Sought here is the strain along [001] under uniaxial stress that gives Sc2AlN3 (Immm) a mean nearest-neighbour distance of 2.122 Å within 0.001 Å. The values come from PET-MAD-S 1.6 in UPET 0.3.1. Sampling is restricted to -0.5, 0, +0.5 and +1 %, with nothing in between.

At 0 %, the first run gives 2.114 Å. It is known that stretching a crystal usually moves its atoms apart. With the current value too low, that points to +1 %, and the run there gives 2.122 Å. The target of 2.122 Å is met within the tolerance, and the search is complete after two runs.